Question: at which biaxial strain in the (100) plane does the mean nearest-neighbour distance of HfSeS (P2/m) reach 2.590 Å, within 0.002 Å? Calculations with PBE+D3(BJ) in VASP are used to find out. Runs can be done only at -3, -1.5, 0, +1.5 and +3 %.

Beginning with 0 %, the value comes out at 2.580 Å. Current value too low. As stretching a crystal usually moves its atoms apart, +1.5 % is the setting to try now. It gives 2.591 Å. Target reached, and the search ends after two runs.